# Strain along [001] under uniaxial stress required for a target mean nearest-neighbour distance in SnGeSiC (Pmn2_1)

For SnGeSiC (Pmn2_1), the strain along [001] under uniaxial stress is varied until the mean nearest-neighbour distance is within 0.0006 Å of 2.0541 Å. The runs use LDA in CP2K. The available settings are limited to -2, -1, 0, +1 and +2 %.

The search begins at 0 %, which gives 2.0571 Å. So far the result is too high. It is known that stretching a crystal usually moves its atoms apart. This points to −2 % as the next setting, and it gives 2.0518 Å.

From a straight line through the two latest points, the target lies at about −1.1 %. At −1 %, the nearest setting, the result is 2.0544 Å. The result lies close enough to the target of 2.0541 Å, so no further run is needed.